At which share of Se replaced by S does the band gap of GaSe (single layer) reach 2.25 eV, within 0.03 eV? Calculations with PBEsol in VASP answer this. The geometries used here were relaxed with PBE first. The settings available for runs are 0, 33.3, 50, 83.3 and 100 %, and no others.

We start at 0 %. The result is 1.74 eV. The first run at an extreme setting gave a value that was too low. This leaves settings on one side only. We therefore try 50 %. The result is 2.00 eV. A straight line through the two latest points suggests 98 %. Running at 100 %, as close as the settings allow, gives 2.27 eV. The tolerance is met, so the search ends. It took three runs in total.